A search among crystals of four elements for a wanted bulk modulus

We seek, among 10 crystals of four elements, a crystal with a bulk modulus of 114.05 GPa. A deviation of 6.00 GPa is accepted. Each candidate is calculated separately with PBEsol, using VASP. We begin with known results. Earlier calculations provide the volume per atom of each candidate, as listed below.

| candidate | volume per atom (Å³) |
|---|---|
| ScCuTeS (Pmm2) | 20.7 |
| YAl2InN4 (C2/m) | 10.8 |
| Na2TaNbO6 (P4/m) | 11.9 |
| La2Al3Ga3Pd4 (P6/mmm) | 18.1 |
| KMnCuS2 (I-4m2) | 19.7 |
| Zn4Te2SeS (Amm2) | 24.3 |
| LuScAl2O6 (Fm-3m) | 9.5 |
| SnPb2SeS2 (I4/mmm) | 25.8 |
| Al3Ga3Sb5As (P3m1) | 27.9 |
| BaSrHgAs2 (P3m1) | 30.0 |

For crystals of four elements, earlier results indicate that the volume per atom and the bulk modulus tend to move in opposite directions. This informs which candidate to try.

We begin with ScCuTeS. The result is 59.47 GPa. Too low. We move to a smaller volume per atom and select Na2TaNbO6, with 11.9 Å³. There the value is 140.29 GPa. The value is too high. A larger volume per atom is called for, so La2Al3Ga3Pd4 comes next (18.1 Å³). The result is 115.15 GPa. This crystal meets the requirement, and the search ends.